A search is made among 12 crystals that contain potassium for a mean nearest-neighbour distance of 2.7330 Å, within 0.0400 Å. One candidate at a time is calculated, with PET-OMAD-S in UPET 0.3.1.

The candidates, with their known mean atomic mass:

```
candidate            structure  mean atomic mass (u)
K3Li5S4                  P-43m                 23.35
K2LiBiI6                 Fm-3m                105.55
KNbO3                     Amm2                 36.00
K5Na3O4                  P-43m                 27.37
K2InAgCl6                Fm-3m                 51.36
K3Br2Cl                   P3m1                 52.09
K2SnBr6                  Fm-3m                 75.15
KTaS3         cubic perovskite                 63.25
K3NaCu4Mo4N8             I-4m2                 44.52
KLiTe                   P4/nmm                 57.88
K2PdC2                   P-3m1                 41.73
KCdSb                   P4/nmm                 91.09
```

The choice was guided by earlier results for crystals that contain potassium: where the mean atomic mass is higher, the mean nearest-neighbour distance is mostly larger as well.

A first calculation, for K3Br2Cl, gives 3.2133 Å.

To bring the result down, K3Li5S4 is calculated next, with a lower mean atomic mass of 23.35 u. It gives 2.7210 Å.

With this, a crystal matching the target of 2.7330 Å is identified. The search ends here.